Electron affinity among films with (11-20) faces

The question here is which of 9 films with (11-20) faces reaches an electron affinity of 4.22 eV, give or take 0.05 eV. We calculated the electron affinity one candidate at a time, using WC in PySCF 2.15.1. The geometries were relaxed first, using PBE, and then kept fixed for these calculations.

From earlier calculations we already know the band gap for every candidate. These values are shown here:

| candidate | crystal structure | film | band gap (eV) |
|---|---|---|---|
| InP(11-20) | wurtzite | 8.4 Å | 1.416 |
| InBP2(11-20) | P3m1 | 7.3 Å | 0.573 |
| CsKBr2(11-20) | R-3m | 7.4 Å | 3.526 |
| AlInSbP(11-20) | P3m1 | 4.3 Å | 1.513 |
| Al5B5Sb2As8(11-20) | – | 9 Å, Sb at the surface | 0.380 |
| Al2In2SbP3(11-20) | – | 8 Å, Sb at the surface | 1.294 |
| Al5B5As8P2(11-20) | – | 9 Å, P at the surface | 0.340 |
| Cd2TeSe(11-20) | P3m1 | 4.5 Å | 2.292 |
| AlBAs2(11-20) | – | 9 Å, As at the surface | 0.382 |

For films with (11-20) faces, a larger band gap usually goes along with a smaller electron affinity, based on earlier results. This helped us choose the next candidate.

1. We started with CsKBr2(11-20), which gives 1.69 eV.
2. That falls short of the target. Moving to a smaller band gap, we tried InBP2(11-20) at 0.573 eV, which gives 4.32 eV.
3. Since this is too high, the next candidate should have a larger band gap. We chose Al2In2SbP3(11-20) (1.294 eV) and got 3.83 eV.

We made three runs in total and did not find the crystal we were after. From what we have seen so far, and following the rule that guided the search, its band gap should be somewhere between 0.573 eV and 1.294 eV. Unfortunately, no candidate we have not tried yet lies between those two values. The best we managed was 4.32 eV, for InBP2(11-20).